## Worked example: searching films with (100) faces for a target ionisation energy

Let us find, among 12 films with (100) faces, one whose ionisation energy is 7.37 eV within 0.10 eV. We calculate the candidates one by one with HSE06@PBE in GPAW. Keep in mind that the geometries come from an earlier relaxation with PBE. From earlier calculations we already know the band gap of every candidate:

| candidate | crystal structure | film | band gap (eV) |
|---|---|---|---|
| CdSO4(100) | Pmn2_1 | 13.1 Å | 4.63 |
| Zn4CdSe4S(100) | Imm2 | 6.1 Å | 2.75 |
| SnSiO4(100) | P-42_1m | 9.1 Å | 3.59 |
| Al3Ga2As3P2(100) | Imm2 | 4.0 Å | 2.61 |
| CdSnO3(100) | C2/m | 5.8 Å | 2.29 |
| Al2GaP3(100) | I-4m2 | 3.9 Å | 3.02 |
| Bi2Se3(100) | Pnma | 5.8 Å | 1.57 |
| Al6Sb2AsP3(100) | C2 | 6.1 Å | 1.00 |
| YAl3N4(100) | C2/m | 19.8 Å | 2.21 |
| In2SeS(100) | Pmn2_1 | 6.1 Å | 1.38 |
| ZrO2(100) | P4_2/nmc | 5.4 Å | 4.50 |
| Zn3SO2(100) | Imm2 | 7.0 Å | 3.23 |

This trend holds for films with (100) faces in earlier results: a larger band gap mostly comes with a higher ionisation energy. It helps us decide which candidate to try. Starting with In2SeS(100), we get 5.90 eV. Being below the target, the result points to a larger band gap. For Al3Ga2As3P2(100) (band gap 2.61 eV), the calculation gave 6.07 eV. This is too low, so a crystal with a larger band gap is chosen next: SnSiO4(100), with a band gap of 3.59 eV. It gives 8.78 eV. From the last two results, a straight line points to a band gap of about 3.08 eV. Among those left, Al2GaP3(100) is closest with 3.02 eV. The calculation gives 6.40 eV. A linear estimate from the last two results suggests a band gap of roughly 3.25 eV. We take Zn3SO2(100), whose band gap of 3.23 eV is nearest, and get 7.31 eV. This crystal fits the target, and the search is done.